Which of 14 crystals that contain selenium has a transverse speed of sound of 1.48 km/s, within 0.04 km/s? To find out, we calculate the transverse speed of sound with SevenNet-l3i5+D3(BJ) in SevenNet, one candidate at a time.

The table below gives the known mean atomic mass of each candidate.

```
candidate             mean atomic mass (u)
Zn3CdHg2Se6 (Cm)                     98.63
In2Cu2Se3S (C2)                      78.21
GaCu2BSe4 (I-4)                      65.44
CdHgTeSe (R3m)                      129.89
Mg3ZnCd2Se3S3 (P31m)                 58.02
MgCd3Te2Se2 (P3m1)                   96.83
SrSe (rock salt)                     83.30
KPH2SeO3 (Cm)                        24.88
NaBiSe2 (R-3m)                       97.48
LiGaSe2 (I-42d)                      58.65
Sr4SeS3 (Pm-3m)                      65.70
Li2Ga2Se3S (C2)                      52.79
Be3Cd3Se5S (P3m1)                    65.93
CdAg2GeSe4 (I-42m)                   89.58
```

Earlier results for crystals that contain selenium show that those with a higher mean atomic mass mostly have a lower transverse speed of sound. We used this to guide our choice of candidates.

We begin the search with GaCu2BSe4 and obtain a transverse speed of sound of 2.07 km/s. This is too high, so we next take a crystal with a higher mean atomic mass: Zn3CdHg2Se6, whose mean atomic mass is 98.63 u. It gives 1.47 km/s. With this result the crystal meets the requirement, and the search stops.